Our target is a lattice parameter c of 5.76 Å for Sc2AlGaO6 (Cm), within 0.01 Å. We vary the pressure and calculate each setting with PBE in SIESTA. We restrict the search to 0, 2.5, 5 and 7.5 GPa, since the setup allows runs at these settings only.

Our first run uses 0 GPa and returns 5.85 Å. The current value is too high, and pressure usually shortens the lattice parameters. The next run therefore uses 2.5 GPa and returns 5.81 Å. The last two runs define a straight line that meets the target at roughly 5.6 GPa. We take 5 GPa, the nearest available setting, and obtain 5.78 Å. A straight line through the last two runs reaches the target at about 6.7 GPa. The nearest available setting is 7.5 GPa, and it gives 5.76 Å. The result matches 5.76 Å within the tolerance, and the search stops after four runs.